### Finding the pressure that gives GaSb (wurtzite) a chosen lattice parameter a

The question is at which pressure the lattice parameter a of GaSb (wurtzite) reaches 4.2232 Å, within 0.0050 Å. Calculations with PET-MAD-S 1.6 in UPET answer it. Only the settings 0, 1, 2, 3 and 4 GPa are available for runs.

The search starts at 0 GPa. The value there is 4.3248 Å.

The value so far is too high. It is known that pressure usually shortens the lattice parameters. The next setting is chosen on the side this points to. That setting is 1 GPa. It gives 4.2962 Å.

Drawing a straight line through the last two results gives about 3.6 GPa. The closest setting available is 4 GPa. It yields 4.2245 Å.

This meets the target. The answer is 4 GPa, with a value of 4.2245 Å. The search took three runs.